Searching crystals of three elements for a chosen Debye temperature

This search goes through 12 crystals of three elements, calculating one Debye temperature at a time with PET-OMat-S in UPET, until one comes within 10 K of 332 K. For every candidate, the mean atomic mass is already known. It is given in the following table.

| candidate | mean atomic mass (u) |
|---|---|
| WSi3O8 (C2/m) | 33.01 |
| Ti3Ni4Si (Pm) | 50.81 |
| NiCu2Pt (C2/m) | 95.22 |
| ZrVZn (Imma) | 69.18 |
| TiWO5 (Pmn2_1) | 44.53 |
| Al5NiRu (R3m) | 42.10 |
| TaCoSi2 (Pmmm) | 74.01 |
| NbMoGe4 (P4/mmm) | 79.90 |
| Mg3FeS8 (R-3) | 32.10 |
| HfGeO4 (Cmmm) | 52.52 |
| La4BiSb3 (Pm-3m) | 141.24 |
| AuPd2Sn (P4/mmm) | 132.13 |

We can narrow the search with a trend seen in earlier results for crystals of three elements: those with a higher mean atomic mass mostly have a lower Debye temperature.

We begin with Al5NiRu. Its Debye temperature comes out as 387 K. The value lies above the target. We therefore choose a crystal with a higher mean atomic mass, namely HfGeO4 (52.52 u), which gives 549 K. The result for HfGeO4 went the wrong way, despite the rule of thumb. The mean atomic mass alone does not settle the question, so we keep searching. Since the result is above the target, we look for a higher mean atomic mass. NiCu2Pt, at 95.22 u, gives 334 K. The search ends here, as this crystal matches what we were looking for.